The question here is at which biaxial strain in the (0001) plane the mean nearest-neighbour distance of Si3Ge3N8 (P-6) reaches 1.786 Å, to within 0.002 Å. We answer it with PBE+D3 calculations in CP2K. The available settings are -2, -1, 0, +1 and +2 %. Any answer therefore has to be one of these values.

A first run at 0 % returns 1.772 Å.

The result so far is too low. Since stretching a crystal usually moves its atoms apart, the next setting should lie on the side that corrects this, so we ran +1 %, which gave 1.780 Å.

The last two runs define a straight line, and it meets the target at about +1.8 %. Since +2 % is the nearest setting we can use, we run there and find 1.789 Å.

Neither +1 % nor +2 % gives a result within the tolerance, although the target of 1.786 Å lies between them and they are neighbours among the available settings. We therefore take +2 % as the closest, with 1.789 Å. If the result changed linearly between the two, the target would be reached at about +1.7 %.